## Search over the strain along [001] under uniaxial stress for a target volume per atom of Zr2Hf4NbN7 (C2/m)

The aim is a volume per atom of 11.84 Å³ for Zr2Hf4NbN7 (C2/m), within 0.01 Å³. The strain along [001] under uniaxial stress required is searched for with PBE in Quantum ESPRESSO 7.5. Calculations are available for -1.5, 0, +1.5 and +3 % only.

At -1.5 %, the first run yields 11.66 Å³. The result is too low, and stretching a crystal usually gives it more volume. The next setting is therefore +1.5 %, for which 11.79 Å³ is obtained.

A linear estimate from the last two runs places the target at about +2.7 %, so the nearest available setting, +3 %, is used. It gives 11.86 Å³. No available setting gives a value within the tolerance. The target of 11.84 Å³ lies between the results for +1.5 % and +3 %, which are neighbours. Of these, +3 % is closer, at 11.86 Å³, and a linear estimate places the target at about +2.6 %.